**Crystals that contain cadmium screened for minimum direct gap**

The task is to find which of 14 crystals that contain cadmium has a minimum direct gap of 1.0 eV, within 0.1 eV. The minimum direct gap is calculated for one candidate at a time with HSE06 in VASP. Structures were taken from a prior relaxation with PBEsol.

Candidates and their known mean atomic masses:

```
candidate,structure,mean atomic mass (u)
BaCd2As2,P-3m1,102
Cs2CdPbF6,Fm-3m,70
Mg2CdO3,I4/mmm,35
MgCd2Se2S,Cmc2_1,73
HgCdSe2,P6_3mc,118
CdTiO3,Pna2_1,42
ZnCd2SeS2,I-4m2,72
In2CdO4,Imma,58
RbCdSb,P4/nmm,107
Na6CdI8,Fm-3m,84
CdHg2Se3,Cm,125
Cd5SeS4,I-4m2,77
Cd2SeS,P-4m2,84
ZnCdSe2,R3m,84
```

Among crystals that contain cadmium, a higher mean atomic mass has mostly been found together with a smaller minimum direct gap in earlier results. This trend is used to select candidates.

Starting with Cd2SeS, the result is 1.8 eV. The result exceeds the target. The next candidate has a higher mean atomic mass: BaCd2As2 (102 u), which gives 1.1 eV. This is the required crystal. The search is complete after two runs.